Which of the crystals that contain tungsten has the wanted density

There are 14 crystals that contain tungsten to choose from, and the goal is a density of 9.891 g/cm³ within 0.300 g/cm³. Candidates are calculated in turn with PET-OMAD-S in UPET. Every candidate has a known mean atomic mass, shown in the following table.

| candidate | structure | mean atomic mass (u) |
|---|---|---|
| ZrAlWC | P-6m2 | 78.5 |
| ReW3O12 | Cm | 58.1 |
| NbWCO | P3m1 | 76.2 |
| TaWGe | P3m1 | 145.8 |
| InWO2 | R-3m | 82.7 |
| ZrW2C3 | Immm | 82.5 |
| WSiC2 | Pm | 59.0 |
| W3GeO8 | Immm | 62.7 |
| W3Mo | Immm | 161.9 |
| CdCuW2O8 | P2 | 56.0 |
| CaMgW2Se8 | I-4 | 88.7 |
| WMo2N3 | C2/m | 69.6 |
| ZrW3N4 | Pm-3m | 87.3 |
| Li6WSiO8 | Pm | 23.8 |

In earlier results for crystals that contain tungsten, the mean atomic mass and the density mostly rise together. A higher mean atomic mass therefore points to a higher density, and that guides the choice. First up is ReW3O12. Its density comes out at 7.059 g/cm³. The last result lies below the target. Going to a higher mean atomic mass, the choice is ZrW3N4 with 87.3 u, giving 13.972 g/cm³. Drawing a straight line through the last two results gives a mean atomic mass of roughly 70.1 u. The closest remaining match is WMo2N3 at 69.6 u, with a result of 11.745 g/cm³. That is too high, so the next pick has a lower mean atomic mass: WSiC2, with 59.0 u. It gives 8.463 g/cm³. The straight line through the two most recent results crosses the target at a mean atomic mass of about 63.6 u. W3GeO8, at 62.7 u, is the closest candidate left and gives 9.717 g/cm³. This is close enough to 9.891 g/cm³, and the search ends here after five runs.